Calculations at the PBE level with the unnamed plane-wave code were used to find the share of Ge replaced by C for which the volume per atom of Si4Ge3Sn (P3m1) equals 20.5 Å³ to within 0.5 Å³. Runs can be performed only at the settings 0, 33.3, 50, 83.3 and 100 %, and no intermediate values are accessible.

The search was started at 0 %, where 23.4 Å³ was found. The first run sat at the edge of the available settings and exceeded the target. The search therefore moved inward to 33.3 %, where the result was 20.4 Å³. Agreement within the tolerance was thereby reached after two runs, and the search was ended.